We look for the pressure at which the lattice parameter a of AlB2SbP2 (P3m1) reaches 3.513 Å, within 0.006 Å, using PET-OMat-S+D3(BJ) in UPET. Only the settings 0, 2.5, 5 and 10 GPa are available for runs.

At 0 GPa, the first result is 3.571 Å.

So far the result is too high. Given that pressure usually shortens the lattice parameters, 5 GPa is the natural next step, and it gives 3.511 Å.

After two runs, 5 GPa gives 3.511 Å, which meets the target of 3.513 Å.

By interpolation, the setting for exactly 3.513 Å is about 4.83 GPa.